# Tuning the density of AlGa2As2P (I-4m2) by biaxial strain in the (001) plane

The aim was to find the biaxial strain in the (001) plane at which the density of AlGa2As2P (I-4m2) came to 4.15 g/cm³, within 0.01 g/cm³. The runs used PBE in VASP. Only a fixed set of settings was available for the simulations: 0, +1, +2 and +3 %.

Starting at +1 %, the calculation returned 4.19 g/cm³.

With the current value too high, the search drew on a basic fact: stretching a crystal usually lowers its density. Following it, the next run was made at +3 % and gave 4.10 g/cm³.

According to a linear estimate from the last two points, the target lay at about +1.9 %. The run at +2 %, the nearest setting, gave 4.15 g/cm³.

That settled it. The result lay within the tolerance, and three runs had been enough.